We looked for the pressure at which the lattice parameter a of ZrNbCN (R3m) comes to 3.212 Å, allowing a tolerance of 0.002 Å. Each run used MACE-MPA-0 in MACE. Calculations are available only at the following settings: 0, 2.5, 5 and 10 GPa.

Starting from 0 GPa, the first result is 3.232 Å. The value so far is too high. Since pressure usually shortens the lattice parameters, the next setting to try is 5 GPa, which gives 3.213 Å. The search is finished: the result lies within the tolerance, reached in two runs.